## On the biaxial strain in its plane required for a specified film height in VReS4 (single layer)

Calculations with r2SCAN in VASP are used to find the biaxial strain in its plane at which the film height of VReS4 (single layer) matches 3.05 Å, with a tolerance of 0.01 Å. Runs were possible at -2, -1, 0, +1 and +2 % only, and the discussion below is confined to these settings.

The search begins at 0 %, where the result is 3.03 Å. The result is too low. Since one run alone does not indicate the direction in which to proceed, a further calculation follows at -1 %, which yields 3.06 Å. This lies within the tolerance, and the search therefore ends after two runs.